Which of 13 crystals that contain niobium has a volume per atom of 10.233 Å³, within 0.500 Å³? The volume per atom is calculated for one candidate at a time with SCAN in VASP. Known values of mean atomic mass for the candidates:

| candidate | structure | mean atomic mass (u) |
|---|---|---|
| NbIr3 | P6_3/mmc | 167.4 |
| NbP | WC type | 61.9 |
| BaSrHfNbO6 | F-43m | 59.2 |
| Hf3Nb2Se10 | I4/mmm | 100.7 |
| NbWSi2Ge2 | P4mm | 79.7 |
| LaNbO4 | P-4m2 | 49.3 |
| NbP | I4_1md | 61.9 |
| TaNbTe8 | P422 | 129.5 |
| NbVO4 | P-4m2 | 34.6 |
| BaNbO3 | cubic perovskite | 55.6 |
| TiNbSi2 | P-6m2 | 49.2 |
| TiNbCN | P4/mmm | 41.7 |
| NbGeAsO6 | P312 | 37.4 |

Among crystals that contain niobium, those with a higher mean atomic mass mostly have a larger volume per atom. The search uses this as a guide.

The search starts with NbIr3. The result is 14.323 Å³. The result is above the target. The next candidate should have a lower mean atomic mass. TaNbTe8, at 129.5 u, gives 29.702 Å³. The result for TaNbTe8 moved away from the target, against the rule of thumb. The mean atomic mass is not all that counts. A lower mean atomic mass is called for, as the last value was too high. For NbVO4, with a mean atomic mass of 34.6 u, the calculation gives 9.961 Å³. The search ends with this crystal, after three runs. Its result is within the tolerance.